Among 9 crystals of three elements, the task is to find one with an effective hole mass of 1.394 mₑ, within 0.050 mₑ. The effective hole mass is calculated with PW91 in ABINIT 10.8.3, one candidate at a time. Structural relaxation was done in advance with PBEsol, and these calculations start from the relaxed structures. Previous calculations provide the band gap for all candidates, summarised here.

| candidate | band gap (eV) |
|---|---|
| ZrSO (P4/nmm) | 0.721 |
| GaAl3N4 (P3m1) | 3.353 |
| Li2AgCl3 (Immm) | 2.640 |
| TiSiC2 (R3m) | 1.290 |
| AlInO3 (R3c) | 2.467 |
| Si5SnC6 (P3m1) | 0.742 |
| ScInN2 (R-3m) | 1.923 |
| Al3GaSb4 (P3m1) | 0.450 |
| GaAl3As4 (P3m1) | 1.085 |

The selection is guided by a trend seen in earlier results for crystals of three elements: a larger band gap mostly comes with a larger effective hole mass. Starting with Al3GaSb4, the calculated effective hole mass is 0.138 mₑ. The result is below the target. We therefore move to a crystal with a larger band gap, namely ScInN2 (1.923 eV), which gives 0.421 mₑ. This is too low, so the next candidate has a larger band gap: Li2AgCl3, whose band gap is 2.640 eV. It gives 1.355 mₑ. This crystal meets the requirement, and the search ends here.